# Pressure required for a target volume per atom in MoS2 (3R-MoS2 type)

The question is which pressure brings the volume per atom of MoS2 (3R-MoS2 type) to 17.88 Å³, within 0.05 Å³. Calculations with r2SCAN+rVV10 in the unnamed plane-wave code answer it. Runs are available only at -1, 0, 0.3, 0.7, 1.5, 3, 5, 7.5 and 10 GPa.

The first run, at 7.5 GPa, gives 16.18 Å³. Pressure lowers the volume per atom. With the value too low, the next run uses 5 GPa and gives 16.61 Å³. By a linear estimate the target lies at about -2.38 GPa. The next run is at the nearest available setting, -1 GPa: 18.64 Å³. A straight line through the last two runs reaches the target at about 1.25 GPa. The nearest available setting, 1.5 GPa, gives 17.46 Å³. From a straight line through the two latest results, the target is expected near 0.61 GPa. At 0.7 GPa, the nearest setting available, the result is 17.74 Å³. The last two runs, joined by a straight line, put the target near 0.30 GPa. The run at 0.3 GPa, the closest setting available, gives 17.90 Å³. The result lies within tolerance. Total: six runs.